The task is to find which of 15 crystals of space group P4/mmm reaches a maximum zone-centre phonon frequency without LO shift of 837.50 cm⁻¹ ±30.00 cm⁻¹. Candidates are run one by one with SevenNet-0 in SevenNet.

The mean atomic mass is already known for each candidate:

| candidate | mean atomic mass (u) |
|---|---|
| La2VCrO6 | 48 |
| KSrHf2O6 | 58 |
| La2ScAlO6 | 45 |
| TaCo2Cu | 91 |
| TaNbAg2O6 | 59 |
| ZrAl2PbO6 | 45 |
| CsRbPb2Br6 | 111 |
| Co6WMo | 79 |
| KLaRu2O6 | 48 |
| SrRu2PbO6 | 59 |
| ZnCdSn2O4 | 60 |
| ZrHfCN | 74 |
| BaCaCd2O4 | 58 |
| BaSrHf2O6 | 68 |
| Ti2AlAgO6 | 33 |

The choice uses a trend from earlier results for crystals of space group P4/mmm: where the mean atomic mass is higher, the maximum zone-centre phonon frequency without LO shift is mostly lower.

The first candidate is SrRu2PbO6, with a maximum zone-centre phonon frequency without LO shift of 485.63 cm⁻¹. Too low. A lower mean atomic mass should help, so the next candidate is La2ScAlO6, with a mean atomic mass of 45 u. It gives 726.37 cm⁻¹. As the value fell short of the target, Ti2AlAgO6, whose mean atomic mass is lower at 33 u, was calculated next and gave 822.51 cm⁻¹. That is the one, so no further candidates need to be checked.